Our goal is a crystal with an ionisation energy of 3.668 eV, within 0.100 eV, among 10 films with (001) faces. With PBEsol in GPAW 26.7.0, we calculate one candidate at a time until we find one.

The following table shows the band gap for each candidate, as obtained in earlier calculations.

```
candidate      crystal structure    film  band gap (eV)
HfO2(001)                 P2_1/c   5.2 Å            4.2
NaCl(001)              rock salt  14.0 Å            5.0
CsReN2F2(001)               C2/c   6.1 Å            1.7
TeO2(001)               P4_12_12   9.3 Å            2.4
BaSeS3(001)               P2_1/m  13.6 Å            1.0
BaBr2(001)                  Pnma  14.8 Å            4.4
SrO(001)               rock salt  10.3 Å            2.5
K3SbS4(001)                I-43m   7.7 Å            2.2
BaS2(001)                   Cmcm   9.0 Å            0.5
In2O3(001)                  C2/c  10.6 Å            1.4
```

The choice of candidates is guided by earlier results for films with (001) faces, in which a larger band gap mostly comes with a higher ionisation energy.

The calculation for BaBr2(001), our first candidate, yields 6.245 eV. Because the value is above the target, we look for a smaller band gap and take BaSeS3(001) (1.0 eV). Its result is 4.901 eV. Too high. A crystal with a smaller band gap should bring us closer, so we try BaS2(001) with 0.5 eV, which gives 3.626 eV. This is the crystal we wanted, found after three runs.